## Screening crystals that contain phosphorus by estimated Vickers hardness

Search among 13 crystals that contain phosphorus for an estimated Vickers hardness of 8.21 GPa within 0.20 GPa, calculating one candidate at a time with PET-OMat-S in UPET 0.3.1. Earlier calculations give the volume per atom of each candidate:

| candidate | volume per atom (Å³) |
|---|---|
| In4SbAsP2 (Amm2) | 29.660 |
| In2B2AsP3 (Pm) | 18.600 |
| In6PN5 (P3m1) | 17.550 |
| Ga2BP3 (I-4m2) | 17.480 |
| Ga6Sb3As2P (P31m) | 26.384 |
| Al4P3N (P-43m) | 17.737 |
| Ga4SbAs2P (Pm) | 24.573 |
| Ga2InP3 (I-4m2) | 22.638 |
| Ga5InAs5P (Cm) | 24.245 |
| Al8GaInP10 (Pm) | 21.376 |
| AlInP2 (P3m1) | 23.501 |
| Ga2AsP (P3m1) | 22.311 |
| Al4SbAs2P (Pm) | 24.336 |

For crystals that contain phosphorus, earlier results link a larger volume per atom mostly to a lower estimated Vickers hardness, which guides the next choice.

Run 1 is Ga6Sb3As2P, with estimated Vickers hardness at 4.65 GPa.

That is too low, so the next candidate has a smaller volume per atom: Al4P3N, with 17.737 Å³. It gives 8.23 GPa.

This crystal lies within tolerance of the target, and the search is complete.